The question here is which of 14 crystals of space group P3m1 has a density of 4.29 g/cm³, to within 0.30 g/cm³. We calculate the density for one candidate at a time with LDA in SIESTA. The table below gives the mean atomic mass of each candidate, which is already known.

| candidate | mean atomic mass (u) |
|---|---|
| Al4Se3S | 47 |
| InCuAgPd3 | 101 |
| CoNiCuIr | 93 |
| MgIBr | 77 |
| Hf4TiNbN6 | 78 |
| SiGe3Sn3C | 77 |
| Al2GaSb2As | 74 |
| VMoTeSe3 | 85 |
| SnSeS | 77 |
| HfTiSi4C6 | 34 |
| ZrTiSe2S2 | 60 |
| Al2GaAs3 | 58 |
| FeSnN2 | 51 |
| TaWSe2S2 | 98 |

Earlier results for crystals of space group P3m1 show that those with a higher mean atomic mass mostly have a higher density, which guides the choice.

We start with InCuAgPd3, which gives 11.36 g/cm³.

The result is too high. Choosing a lower mean atomic mass, we take Al2GaAs3, whose mean atomic mass is 58 u, and get 4.26 g/cm³.

The result meets the target of 4.29 g/cm³, so this is the crystal we wanted.